### Screening crystals of two elements for a target Sommerfeld coefficient

The question here is which of 10 crystals of two elements has a Sommerfeld coefficient of 1.1 mJ/(K²·mol of atoms), to within 0.2 mJ/(K²·mol of atoms). I calculated the Sommerfeld coefficient of the candidates one after another with PBEsol+DMFT, using w2dynamics. Before these calculations, I had relaxed all structures with r2SCAN+rVV10. The calculations assume a paramagnet at 600 K. Earlier calculations provide the quasiparticle mass enhancement for each of the candidates. These values are collected in the table below.

```json
[
  {"candidate": "NiO2 (I4_1/amd)", "mass enhancement": 1.2},
  {"candidate": "VTe2 (P6_3mc)", "mass enhancement": 2.0},
  {"candidate": "NiSe2 (CdI2 type)", "mass enhancement": 1.1},
  {"candidate": "NiSe2 (Pbca)", "mass enhancement": 1.4},
  {"candidate": "VS2 (P6_3/mmc)", "mass enhancement": 1.5},
  {"candidate": "VTe2 (CdI2 type)", "mass enhancement": 2.1},
  {"candidate": "MoS2 (R-3m)", "mass enhancement": 1.1},
  {"candidate": "VTe2 (P6_3/mmc)", "mass enhancement": 1.8},
  {"candidate": "RuSe4 (C2/m)", "mass enhancement": 1.1},
  {"candidate": "NiSe2 (Pa-3)", "mass enhancement": 1.4}
]
```

Earlier results for crystals of two elements show that those with a larger quasiparticle mass enhancement mostly have a larger Sommerfeld coefficient. I used this trend to guide the choice of candidates.

The first candidate was VTe2 (P6_3/mmc), for which I obtained a Sommerfeld coefficient of 7.1 mJ/(K²·mol of atoms).

The result lies above the target, which calls for a smaller quasiparticle mass enhancement. I took NiSe2 (CdI2 type), at 1.1, and its calculation gave 1.1 mJ/(K²·mol of atoms).

The crystal thus meets the criterion, and the search was complete after two runs.